Among 10 crystals that contain aluminium, the one with a band gap of 0.679 eV, within 0.080 eV, is sought. The band gap is calculated for one candidate at a time with PBE in VASP.

The candidates are listed below together with their mean nearest-neighbour distance, taken from earlier calculations.

```json
[
  {"candidate": "ScAl2GaN4", "structure": "P4mm", "mean nearest-neighbour distance (Å)": 2.0217},
  {"candidate": "AlGaIn2As3P", "structure": "Pmm2", "mean nearest-neighbour distance (Å)": 2.5017},
  {"candidate": "Ti2AlPt2P", "structure": "R3m", "mean nearest-neighbour distance (Å)": 2.5497},
  {"candidate": "ScAlCu2O4", "structure": "P2/m", "mean nearest-neighbour distance (Å)": 1.8971},
  {"candidate": "Mg6AlSn", "structure": "P-6m2", "mean nearest-neighbour distance (Å)": 3.0972},
  {"candidate": "NdAlO3", "structure": "R-3c", "mean nearest-neighbour distance (Å)": 2.0074},
  {"candidate": "RbAlO2", "structure": "Pna2_1", "mean nearest-neighbour distance (Å)": 2.0675},
  {"candidate": "Al5Bi2Sb3", "structure": "R3m", "mean nearest-neighbour distance (Å)": 2.7190},
  {"candidate": "LaAl4", "structure": "I4/mmm", "mean nearest-neighbour distance (Å)": 2.7587},
  {"candidate": "Al4GaSbAs4", "structure": "R3m", "mean nearest-neighbour distance (Å)": 2.5013}
]
```

Among crystals that contain aluminium, earlier results indicate that the band gap is mostly smaller where the mean nearest-neighbour distance is larger. This trend was used in selecting candidates.

A first calculation is performed for Mg6AlSn and yields a band gap of 0.000 eV. This result is too low, so a crystal with a smaller mean nearest-neighbour distance is taken next: LaAl4, with a mean nearest-neighbour distance of 2.7587 Å. It gives 0.000 eV. A crystal with a smaller mean nearest-neighbour distance is required because the result lies below the target. Ti2AlPt2P, with a mean nearest-neighbour distance of 2.5497 Å, is calculated next and gives 0.664 eV. This crystal is thus the one sought, and no further candidates were calculated. In total, three runs were made.